We want to find the biaxial strain in the (001) plane at which Mg4VN4 (P-43m) has a mean nearest-neighbour distance of 2.0224 Å, give or take 0.0020 Å. To get there, we run MACE-MPA-0 in MACE 0.3.16. Keep in mind that the choices are -2.4, -1.2, 0, +1.2 and +2.4 %. We can't do a run at any other setting.

Our first run is at 0 %, and it comes out at 2.0465 Å.

The value so far is too high, and we know that stretching a crystal usually moves its atoms apart. That points us to −2.4 %, which gives 2.0237 Å.

−2.4 % works, giving 2.0237 Å. We needed two runs to get there.